How we set the density of Ta2O5 (Cmmm) by changing the pressure

The question was at which pressure the density of Ta2O5 (Cmmm) would reach 7.59 g/cm³, within 0.01 g/cm³, and we answered it with PBE calculations in SIESTA 5.4.2. Only the settings 0, 2.5, 5 and 7.5 GPa are admissible for the calculations.

We opened with a run at 0 GPa. It returned 7.42 g/cm³. At this point the value was too low. We knew that pressure raises the density, so we moved to 5 GPa, which gave 7.59 g/cm³. This was close enough to 7.59 g/cm³, so no further runs were needed.